Question: at which share of Ag replaced by Au does the lattice parameter a of Al3Ag (Cu3Au type) reach 4.037 Å, within 0.002 Å? Answered with MACE-MPA-0 calculations in MACE 0.3.16. Calculations can be done at 0, 25, 50, 75 and 100 % only.

Starting at 100 %, the result is 4.021 Å. First run at an extreme setting: the value is too low. All remaining settings lie on one side of it. Next is 75 %, with a result of 4.028 Å.

From a linear estimate, the target lies at about 43 %. Running the nearest setting, 50 %: 4.037 Å. This meets the target within the tolerance, and no further runs are needed.